### Screening crystals of space group I-4m2 for a given formation energy

Which of 11 crystals of space group I-4m2 has a formation energy of -2.5137 eV/atom, within 0.1000 eV/atom? We calculate the formation energy for one candidate at a time with SevenNet-0 in SevenNet 0.13.0. The volume per atom of every candidate is already known from earlier calculations. The table below collects these values.

```json
[
  {"candidate": "In3Sb2P", "volume per atom (Å³)": 32.97},
  {"candidate": "Li2PdPbO4", "volume per atom (Å³)": 11.44},
  {"candidate": "Ga3Sb2P", "volume per atom (Å³)": 26.42},
  {"candidate": "ZrHfTi2O8", "volume per atom (Å³)": 12.57},
  {"candidate": "Mg3Se2S", "volume per atom (Å³)": 25.66},
  {"candidate": "LaCuAuGe2", "volume per atom (Å³)": 19.92},
  {"candidate": "Zn3Se2S", "volume per atom (Å³)": 22.46},
  {"candidate": "YScP2O8", "volume per atom (Å³)": 11.60},
  {"candidate": "Ti2SiGeO8", "volume per atom (Å³)": 10.42},
  {"candidate": "TiGe", "volume per atom (Å³)": 17.01},
  {"candidate": "Al3Sb2P", "volume per atom (Å³)": 26.47}
]
```

Among crystals of space group I-4m2, earlier results indicate that the volume per atom and the formation energy tend to rise together. This is used to guide the choice. The search opens with In3Sb2P, and its formation energy is -0.1125 eV/atom. Too high, so a smaller volume per atom is called for. The next choice is TiGe, at 17.01 Å³, and it yields -0.3546 eV/atom. That is too high, so we turn to a crystal with a smaller volume per atom: Ti2SiGeO8, whose volume per atom is 10.42 Å³. It gives -2.5001 eV/atom. So this crystal is the one sought, found in three runs.